This search addresses the biaxial strain in the (100) plane at which CeIn3Cd2Rh (P-4m2) attains a volume per atom of 23.462 Å³ (tolerance 0.040 Å³), using VASP 6.6.1 at the PBEsol level. Only the settings 0, +1, +2 and +3 % were accessible to the calculations.

The first run, at 0 %, gives 22.616 Å³.

+1 % was tried next, because the value so far was too low and stretching a crystal usually gives it more volume. It gave 22.906 Å³.

From a straight line through the two most recent results, the target is expected at about +2.9 %. At +3 %, the nearest available setting, 23.479 Å³ is obtained.

The tolerance is therefore satisfied, and the search was completed after three runs.